Among 9 crystals that contain lithium, a crystal with a density of 5.087 g/cm³ is sought, within a tolerance of 0.100 g/cm³. Each candidate is calculated in turn, with PBEsol in Quantum ESPRESSO. The mean atomic mass of each candidate, known beforehand, is given in the table below.

```
candidate          mean atomic mass (u)
LiTiO2 (R-3m)                        22
LiPb (Fd-3m)                        107
Li2PbBiP (P4mm)                      92
LiCoO2 (P4/mmm)                      24
Li3AgBr4 (Pm-3m)                     56
LiAl2Ru (Heusler)                    40
LiZnPt6 (P4/mmm)                    155
LiSbS2 (Pmmm)                        48
Li2Zn3Te4 (P-43m)                    80
```

In earlier work on crystals that contain lithium, crystals with a higher mean atomic mass have mostly shown a higher density. The next candidate is chosen with this in mind. The search began with LiSbS2. Its density came out as 3.638 g/cm³. The result falls short of the target. The next candidate is therefore Li3AgBr4, whose mean atomic mass is higher at 56 u. Its result was 4.384 g/cm³. Too low. Following the rule of thumb, Li2Zn3Te4 was chosen next for its higher mean atomic mass of 80 u, and it gave 5.125 g/cm³. This identifies the crystal in question, and no further candidates were examined.